Finding the share of Al replaced by Ga at which AlBN2 (P3m1) reaches a set mean nearest-neighbour distance

Question: at which share of Al replaced by Ga does the mean nearest-neighbour distance of AlBN2 (P3m1) reach 1.6629 Å, within 0.0008 Å? I answer it with LAK calculations in VASP. I can only run the calculations at 0, 33.3, 66.7 and 100 %.

Run 1, at 33.3 %, gives 1.6530 Å.

The value is below the target, but one point is not enough to know which way to go. At 100 % I get 1.6632 Å. That is inside the tolerance, and I need no further runs.